### Setting biaxial strain in the (110) plane so that BaSrTi2O6 (P4/mmm) has the wanted density

Search over biaxial strain in the (110) plane for BaSrTi2O6 (P4/mmm): the density should come to 5.432 g/cm³ within 0.010 g/cm³. Calculations: rigid-ion Morse, LAMMPS 22 Jul 2025. Runs are limited to 0, +1.2, +2.4 and +3.6 %.

Starting at +3.6 %, the result is 5.364 g/cm³.

The last result is too low, and stretching a crystal usually lowers its density. The next run therefore uses +2.4 % and gives 5.431 g/cm³.

This is within the tolerance, so the search ends.